Looking through crystals of space group R-3m for the maximum zone-centre phonon frequency without LO shift we are after

We have 9 crystals of space group R-3m. We want one with a maximum zone-centre phonon frequency without LO shift of 592.20 cm⁻¹, give or take 20.00 cm⁻¹. Each candidate is calculated separately with PBEsol in Quantum ESPRESSO 7.5. From earlier calculations, we already know the bulk modulus of each candidate. Here they are.

```
candidate  bulk modulus (GPa)
Pb2SeS                     57
GaCuO2                    169
LaOF                      119
SrSi2                      60
LiCoO2                    160
B4C3                      299
MgZnSe2                    73
Al2CO                     194
CaPbF4                     80
```

Here is a rule of thumb for crystals of space group R-3m. When the bulk modulus is higher, the maximum zone-centre phonon frequency without LO shift is mostly higher, too. Earlier results support this, and we use it to choose.

The first candidate is CaPbF4. Its maximum zone-centre phonon frequency without LO shift comes out at 319.77 cm⁻¹.

Below target. We go to LiCoO2, with its higher bulk modulus of 160 GPa, and get 588.57 cm⁻¹.

That is close enough to the target. This crystal is the one, and it took two runs to find.